**Identification of a crystal with a specified electron affinity among films with (010) faces**

Among 12 films with (010) faces, the one with an electron affinity of 4.3 eV, within 0.1 eV, is sought. The electron affinity is calculated with PW91 in VASP 6.6.1 for one candidate at a time. These calculations were performed on structures that had already been relaxed at the PBE level. For each candidate, the band gap obtained in earlier calculations is shown below.

```json
[
  {"candidate": "Al3SbAs2(010)", "crystal structure": "Imm2", "film": "12.5 Å", "band gap (eV)": 0.63},
  {"candidate": "Ag2O3(010)", "crystal structure": "Fdd2", "film": "9.7 Å", "band gap (eV)": 0.19},
  {"candidate": "Ba2LaNbO6(010)", "crystal structure": "C2/m", "film": "6.1 Å", "band gap (eV)": 2.20},
  {"candidate": "ZnAs(010)", "crystal structure": "Pbca", "film": "11.0 Å", "band gap (eV)": 0.76},
  {"candidate": "Ta2O5(010)", "crystal structure": "Cmmm", "film": "6.6 Å", "band gap (eV)": 1.91},
  {"candidate": "MgHf2O5(010)", "crystal structure": "Cmcm", "film": "10.3 Å", "band gap (eV)": 3.55},
  {"candidate": "TaNO(010)", "crystal structure": "P2_1/c", "film": "10.1 Å", "band gap (eV)": 0.67},
  {"candidate": "GeSe2(010)", "crystal structure": "Fdd2", "film": "10.1 Å", "band gap (eV)": 1.04},
  {"candidate": "Mg2ZnSi3N6(010)", "crystal structure": "Cm", "film": "9.2 Å", "band gap (eV)": 1.38},
  {"candidate": "CuBiTeSe(010)", "crystal structure": "Pmc2_1", "film": "13.1 Å", "band gap (eV)": 0.16},
  {"candidate": "CsPbBr3(010)", "crystal structure": "Pnma", "film": "9.3 Å", "band gap (eV)": 3.28},
  {"candidate": "Pb3TeSe2(010)", "crystal structure": "C2/m", "film": "20.2 Å", "band gap (eV)": 0.39}
]
```

Candidates are selected using a trend found in earlier results for films with (010) faces: those with a larger band gap mostly have a smaller electron affinity.

1. As the first candidate, CuBiTeSe(010) is calculated, and its electron affinity comes out as 4.5 eV.
2. This result is above the target, so a crystal with a larger band gap is taken next: Pb3TeSe2(010), whose band gap is 0.39 eV. It gives 4.3 eV.

This crystal is therefore accepted as the one looked for, and the search is concluded.